The uniaxial strain along x is sought at which SnO (P4/nmm) has a shortest interatomic distance of 2.231 Å (tolerance 0.001 Å). Runs are done with PBE+D3(BJ) in the unnamed plane-wave code. Only -3, -2.4, -1.8, -1.2, -0.6 and 0 % are available as settings for the runs.

A first run at 0 % gives a value of 2.241 Å.

The result so far is too high, and stretching a crystal usually moves its atoms apart. On that basis the search continues with -1.2 %, which returns 2.231 Å.

This is within tolerance of the target, and the search ends.